At which biaxial strain in the (001) plane does ZnBeTe2 (P-4m2) attain a band gap of 1.54 eV, to within 0.02 eV? This was determined from PBEsol calculations performed with VASP 6.6.1. Calculations are available only at the following settings: -1.5, -0.75, 0, +0.75 and +1.5 %.

An initial calculation at 0 % yields 1.61 eV.

This is too high, and since the direction of change is not yet known, a second run was made at +1.5 %. It gives 1.77 eV.

From a linear estimate based on the last two runs, the target should be reached near −0.66 %. The run at −0.75 %, the nearest available setting, gives 1.53 eV.

The result is within the tolerance, so no further runs were required.